For Zr4TiC5 (C2/m), the thickness of a film with (100) faces was sought at which the calculated surface energy equals 3.540 J/m² within 0.002 J/m². All runs used PBE in VASP. Runs are restricted to 4.7, 9.5, 14.2 and 19 Å.

Starting at 14.2 Å, the calculation yields 3.537 J/m². A second run at 4.7 Å is needed, since the first value lies below the target and says nothing about the direction. It returns 3.748 J/m².

With the target enclosed by the values at 4.7 Å and 14.2 Å, an intermediate setting, 9.5 Å, is chosen, yielding 3.541 J/m². With this value inside the tolerance, the search is complete.